Among 11 crystals that contain magnesium, one was sought with a longitudinal speed of sound of 8.464 km/s, within 0.200 km/s. The r2SCAN calculations, run in the unnamed code, took one candidate at a time.

The table gives the mean atomic mass of each candidate, known in advance.

| candidate | structure | mean atomic mass (u) |
|---|---|---|
| Ca3MgO4 | P4/mmm | 26.07 |
| MgGe2O5 | Cmcm | 31.20 |
| Mg3TeSeS | P3m1 | 51.92 |
| YMgAg | P-62m | 73.69 |
| Mg2ZnHg3O6 | C2/m | 67.65 |
| MgZr2IN3 | P4/mmm | 53.67 |
| MgWN2 | P6_3/mmc | 59.04 |
| MgNb2O6 | C2/m | 34.01 |
| MgSe | rock salt | 51.64 |
| MgBe7C4 | P-43m | 11.29 |
| Li2MgHg | P4/mmm | 59.69 |

Earlier results for crystals that contain magnesium showed that those with a higher mean atomic mass mostly had a lower longitudinal speed of sound, and this guided the choice.

The calculation for YMgAg, the first candidate, gave 3.812 km/s. The result fell short, so a crystal with a lower mean atomic mass came next. MgGe2O5, at 31.20 u, gave 7.783 km/s. The last two points, on a straight line, placed the target at a mean atomic mass of about 23.91 u. Among those left, Ca3MgO4 with 26.07 u came closest. Its result was 8.392 km/s. The match was close enough to 8.464 km/s, and the search among the crystals ended with this one.